This search looks for the shear strain between [001] and [010] that gives Al4As3P (Amm2) a mean nearest-neighbour distance of 2.4065 Å ± 0.0005 Å. The runs are made with PBEsol in the unnamed code. Runs are possible only at 0, +1.8, +3.6 and +5.4 %.

At 0 %, the first calculation gives 2.4155 Å.

The first run used a setting at one end of the range. Its value was too high. Only settings on one side remain. The next run uses +1.8 %. It gives 2.4137 Å.

The last step went the right way, but not far enough. The next run goes further, to +3.6 %. It gives 2.4105 Å.

By a straight line through the last two results, the target lies at about +5.8 %. The nearest setting available is +5.4 %. There the result is 2.4063 Å.

This lies within the tolerance. The search ends after four runs.